The minimum direct gap of HfSnPb2O6 (R3m) is to be brought to 2.840 eV, within 0.005 eV, by choice of the strain along [11-20] under uniaxial stress. Runs at several settings are calculated with PBEsol in SIESTA 5.4.2. All structures had been relaxed beforehand, with PBE. Runs may be carried out at -4.5, -3, -1.5 and 0 %, and at no other settings.

First, −4.5 % is tried. This gives 2.776 eV. Too low a value was returned by the first run, made at an extreme setting. This left settings on a single side, of which −3 % was taken next. It gave 2.810 eV. The linear estimate from the last two runs is about −1.7 %. At −1.5 %, the closest setting available, 2.841 eV is obtained. With this, the target of 2.840 eV is met within the tolerance, and the search is ended.